### Searching crystals that contain tin for a target mean nearest-neighbour distance

The question is which of 13 crystals that contain tin has a mean nearest-neighbour distance of 3.04 Å, to within 0.02 Å. We answer it with PBE+D3(BJ) calculations in the unnamed code, one candidate at a time.

The table below lists the mean atomic mass of each candidate, which is known beforehand.

| candidate | structure | mean atomic mass (u) |
|---|---|---|
| WSnTe2S2 | Cm | 103.6 |
| SnBr2F2 | Cmmm | 63.3 |
| SnTe5 | Cmcm | 126.1 |
| PtSnSe2S2 | P2/m | 89.3 |
| HfSnS4 | P2/m | 70.9 |
| Sn3Se2S4 | P-3m1 | 71.4 |
| Mg2SiSnO6 | R3 | 29.1 |
| WSnS4 | Pmma | 71.8 |
| ZnCuSn2O4 | P4/nmm | 53.8 |
| ZnSn3O4 | P-1 | 60.7 |
| In2CdSnO4 | P-3m1 | 65.6 |
| HfSnS4 | P-3m1 | 70.9 |
| HfSn3Se2S6 | C2/m | 73.7 |

We rely on earlier results for crystals that contain tin, in which a higher mean atomic mass mostly accompanies a larger mean nearest-neighbour distance, to select among the candidates.

1. Starting with Sn3Se2S4, we find a mean nearest-neighbour distance of 2.63 Å.
2. Being below the target, this points to a crystal with a higher mean atomic mass, and WSnTe2S2, at 103.6 u, yields 2.61 Å.
3. The calculation for WSnTe2S2 runs against the rule of thumb and moves away from the target, so factors besides mean atomic mass play a role. We continue. Being below the target, this points to a crystal with a higher mean atomic mass, and SnTe5, at 126.1 u, yields 3.05 Å.

With this result, the search finds the crystal that matches the target of 3.04 Å.